Density of HfPtS4 (P2/m) as a function of strain along [001] under uniaxial stress

The aim is to find the strain along [001] under uniaxial stress at which the density of HfPtS4 (P2/m) reaches 6.94 g/cm³, within 0.01 g/cm³. Calculations with MACE-MPA-0+D3(BJ) in MACE are used to answer this. Calculations are available only at -1.6, -0.8, 0, +0.8 and +1.6 %, so the question can be answered only for these settings.

The search begins at 0 %, where the result is 6.97 g/cm³. Given that stretching a crystal usually lowers its density, and that the present value is too high, the setting +1.6 % follows. Its result is 6.92 g/cm³. The last two runs, joined by a straight line, point to roughly +0.96 %. Since +0.8 % is the nearest setting available, it is calculated next and gives 6.94 g/cm³. That value is acceptable, and the search is complete.